### Tuning the band gap of ScGaIn2N4 (Cmmm) through the biaxial strain in the (001) plane

The biaxial strain in the (001) plane is varied until the band gap of ScGaIn2N4 (Cmmm) lies within 0.01 eV of 0.51 eV. The band gap is obtained with PBE in ABINIT. Only the settings -1.2, 0, +1.2 and +2.4 % are available for calculation.

Starting at +2.4 %, the result is 0.22 eV.

A value that is too low at the end of the range leaves only one direction open. This was the case for the first run. The next run used +1.2 %. The calculation gave 0.37 eV.

The last two runs, joined by a straight line, point to about +0.1 %. The closest available setting, 0 %, gives 0.51 eV.

The deviation from 0.51 eV is within the tolerance. In total, the search took three runs.